The question here is the biaxial strain in the (110) plane at which CsAu (CsCl type) attains a longitudinal speed of sound of 1.817 km/s, within 0.005 km/s, and it is answered by calculations with PBEsol in Quantum ESPRESSO 7.5. Runs could be performed at 0, +0.8, +1.6 and +2.4 % and at no other settings.

At 0 %, the first run yields 1.847 km/s. With the first run placed at the extreme end of the range and its result too high, the search could only move in one direction. +1.6 % was therefore tried next, giving 1.784 km/s. By a linear estimate from the last two runs, the target lies at about +0.76 %. At +0.8 %, the nearest setting available, the value is 1.816 km/s. That result is within the tolerance, and no further runs were needed.

For reference, the following table gathers every run described above in the sequence in which it was made.

\begin{tabular}{lr}
\hline
strain (\%) & longitudinal speed of sound (km/s) \\
\hline
0 & 1.847 \\
1.6 & 1.784 \\
0.8 & 1.816 \\
\hline
\end{tabular}